Searching crystals of three elements for a target density

Among 12 crystals of three elements, the aim is to find one with a density of 6.1 g/cm³, within 0.3 g/cm³, by calculating the density with PBEsol in VASP 6.6.1 for one candidate after another. The table below lists the mean atomic mass, already known, for each candidate.

```json
[
  {"candidate": "CaLaMg4 (F-43m)", "mean atomic mass (u)": 46},
  {"candidate": "TaNbCr4 (P6_3mc)", "mean atomic mass (u)": 80},
  {"candidate": "Ga4Sb3P (Pmm2)", "mean atomic mass (u)": 84},
  {"candidate": "Al4CoCu (I422)", "mean atomic mass (u)": 38},
  {"candidate": "BaHgP (P6_3/mmc)", "mean atomic mass (u)": 123},
  {"candidate": "CoIrSi (Pm)", "mean atomic mass (u)": 93},
  {"candidate": "TiP2S6 (Fdd2)", "mean atomic mass (u)": 34},
  {"candidate": "TaVCo6 (Cmmm)", "mean atomic mass (u)": 73},
  {"candidate": "Zn3CuO4 (Pm-3m)", "mean atomic mass (u)": 40},
  {"candidate": "Hf3Sn3O2 (P-62m)", "mean atomic mass (u)": 115},
  {"candidate": "AlCuRh2 (P4/mmm)", "mean atomic mass (u)": 74},
  {"candidate": "K7NaS4 (P-43m)", "mean atomic mass (u)": 35}
]
```

For crystals of three elements, earlier results indicate that the density is mostly higher where the mean atomic mass is higher. The search uses this as a guide. First comes TaNbCr4, with a density of 9.9 g/cm³. Next, because the value is too high, comes Zn3CuO4, whose mean atomic mass of 40 u is lower. Its result is 7.0 g/cm³. With the result above the target, TiP2S6 is chosen for its lower mean atomic mass of 34 u. It gives 2.2 g/cm³. A straight line through the last two results puts the target at a mean atomic mass of about 39 u. Of those left, Al4CoCu comes nearest (38 u), and it gives 4.6 g/cm³. The search ends here without a suitable crystal. Its guiding rule, applied to the results obtained so far, points to a mean atomic mass between 38 u and 40 u, yet no remaining candidate lies in this interval. Closest was Zn3CuO4, with 7.0 g/cm³.